To find out at which thickness of a film with (110) faces the ionisation energy of BN (zinc blende) equals 6.462 eV within 0.010 eV, a series of PBE runs was made in GPAW. The available runs cover 5.1, 7.7, 10.3 and 12.8 Å, and nothing in between or beyond.

Starting at 12.8 Å, we get 6.662 eV.

An extreme setting was tried first. The value there is too high. Only one direction is left open. Setting 10.3 Å is run next. It yields 6.630 eV.

Since the last step helped but not enough, we push on to 7.7 Å, which gives 6.572 eV.

The direction was right, the distance not yet. The next run, at 5.1 Å, gives 6.461 eV.

This is close enough to the target of 6.462 eV, and the search ends after four runs.